The question is which biaxial strain in the (001) plane gives Ta2O5 (Cmmm) a strain normal to the plane of 0.11 %, allowing a deviation of 0.02 %. I answer it with MACE, at the MACE-MPA-0+D3(BJ) level. I can only run calculations at the following settings: -1.6, -0.8, +0.8 and +1.6 %.

The run at +1.6 % comes first and gives -0.20 %. I next try +0.8 %, because the current value is too low and a crystal that is stretched in a plane usually gets thinner across it. The run gives -0.10 %. Drawing a straight line through the two latest results, I expect the target at roughly -0.88 %. The nearest setting I can use is -0.8 %. It gives 0.11 %. This is within the tolerance, so I stop here.

Below, in order of execution, are all the runs covered in this entry.

```
strain (%),normal strain (%)
1.6,-0.20
0.8,-0.10
-0.8,0.11
```